The aim is a crystal among 15 crystals of space group Pmm2 whose bulk modulus is 139 GPa, within 6 GPa. The bulk modulus is obtained with MACE-MPA-0 in MACE for one candidate after another. Earlier calculations provide the volume per atom of all candidates. They are listed here.

| candidate | volume per atom (Å³) |
|---|---|
| KLaSn2O6 | 13.8 |
| SrHgPI | 36.1 |
| MnFeW2Si4 | 13.1 |
| TiTaSi2 | 15.2 |
| SnPb7 | 41.7 |
| AlInSbP | 27.6 |
| Ti2TaAl3Co6 | 12.8 |
| Fe3Cu5 | 12.0 |
| Si2Ge3Pb2C | 22.8 |
| NiIrW2 | 14.3 |
| TiAl4Co2Mo | 14.1 |
| Mn4TeSe3 | 21.0 |
| Ti2AgPd | 16.3 |
| Ta3Nb3Ga2 | 17.1 |
| Ti2Al3Ni | 14.9 |

For crystals of space group Pmm2, earlier results link the volume per atom to the bulk modulus: where the volume per atom is larger, the bulk modulus is mostly lower. The choice of candidates follows this.

The search starts with SnPb7, which gives 25 GPa. The result falls short of the target. AlInSbP, whose volume per atom is smaller at 27.6 Å³, follows and gives 60 GPa. Since the value is below the target, Ta3Nb3Ga2 is chosen for its smaller volume per atom of 17.1 Å³. Its result is 125 GPa. A straight line through the last two points suggests a volume per atom of about 14.8 Å³, so Ti2Al3Ni, with 14.9 Å³, is next. It gives 131 GPa. A linear estimate from the last two results gives a volume per atom of about 12.0 Å³. Of the remaining candidates, Fe3Cu5 (12.0 Å³) is closest. It yields 135 GPa. The search ends with Fe3Cu5: its value of 135 GPa meets the target after five runs.